**Basal-plane thermal expansion coefficient at 300 K among crystals of two elements**

Which of 10 crystals of two elements has a basal-plane thermal expansion coefficient at 300 K of 22.88 ×10⁻⁶/K, within 0.80 ×10⁻⁶/K? Candidates are calculated one after another with r2SCAN in VASP. Earlier calculations give the Debye temperature of each candidate, as listed below.

```
candidate  structure  elastic Debye temperature (K)
AlN         wurtzite                            968
SiGe           P-6m2                            468
TaRh          P4/mmm                            322
VSe          WC type                            497
SiO2          P3_221                            573
HgTe          P3_221                            112
HgSe          P3_221                            123
MoSi2         P6_222                            707
HgS           P3_221                            136
AlAs        wurtzite                            400
```

In earlier results for crystals of two elements, crystals whose Debye temperature is higher mostly had a smaller basal-plane thermal expansion coefficient at 300 K. The search follows this rule within the family.

1. The search opens with VSe, whose basal-plane thermal expansion coefficient at 300 K comes out as 9.99 ×10⁻⁶/K.
2. Since the result falls short of the target, HgSe follows, its Debye temperature being lower at 123 K. The result is 24.27 ×10⁻⁶/K.
3. Linear estimate: a Debye temperature near 159 K. The closest remaining candidate is HgS, at 136 K, with a result of 22.80 ×10⁻⁶/K.

Here the crystal that was looked for is found, and no further candidates are needed.